The effective electron mass of crystals that contain sodium and the selection of a candidate

Calculations with PBEsol in Quantum ESPRESSO are used, one candidate at a time, to find which of 8 crystals that contain sodium has an effective electron mass of 0.245 mₑ to within 0.050 mₑ. From earlier calculations, the minimum direct gap is available for every candidate. These values appear in the table that follows.

| candidate | structure | minimum direct gap (eV) |
|---|---|---|
| Cs2NaInCl6 | Fm-3m | 3.09 |
| NaLi2CuO2 | I4mm | 2.79 |
| NaLi2P | Heusler | 2.36 |
| Na3Sb | P6_3/mmc | 0.42 |
| NaTlO2 | R-3m | 0.74 |
| Na3Sb | Fm-3m | 0.49 |
| NaLi2As | Heusler | 1.60 |
| NaLiTiMoO6 | R3 | 2.44 |

Among crystals that contain sodium, a larger minimum direct gap has mostly gone with a larger effective electron mass in earlier results, and the choice of candidates follows this. A first calculation for NaLiTiMoO6 yields 1.378 mₑ. The result is too high, so the next candidate should have a smaller minimum direct gap: Na3Sb (Fm-3m), at 0.49 eV, which gives 0.053 mₑ. Linear estimation from the last two results gives a minimum direct gap of about 0.77 eV. Of the remaining crystals, NaTlO2, at 0.74 eV, lies nearest, and it yields 0.228 mₑ. The tolerance is satisfied, which identifies this crystal as the one the search was looking for.